## Tuning the density of HfTiN2 (P4/mmm) by biaxial strain in the (100) plane

HfTiN2 (P4/mmm): vary biaxial strain in the (100) plane until the density is 10.25 g/cm³ (tolerance 0.01 g/cm³). Calculated with PBEsol using VASP. Runs are available only at -1, -0.5, 0, +0.5 and +1 %.

At +0.5 %: 10.04 g/cm³. The result is too low, and stretching a crystal usually lowers its density. That points to -0.5 %, which was run next and gives 10.18 g/cm³.

Estimate by straight line: -1.00 %. Next run at -1 %: 10.25 g/cm³. This is within the tolerance around the target of 10.25 g/cm³, so the search ends here after three runs.